We search for the pressure at which the mean nearest-neighbour distance of Al3NiW (I4mm) reaches 2.553 Å within 0.002 Å, using rev-vdW-DF2 calculations in VASP. The available settings are limited to 0, 2.5, 5, 7.5 and 10 GPa.

The first run, at 0 GPa, gives 2.591 Å.

The current value is too high. Since pressure usually brings the atoms closer together, the next run uses 5 GPa and gives 2.565 Å.

A linear estimate from the last two runs places the target near 7.3 GPa. We run the closest available setting, 7.5 GPa, and obtain 2.553 Å.

The search therefore ends after three runs, since the result falls within the tolerance.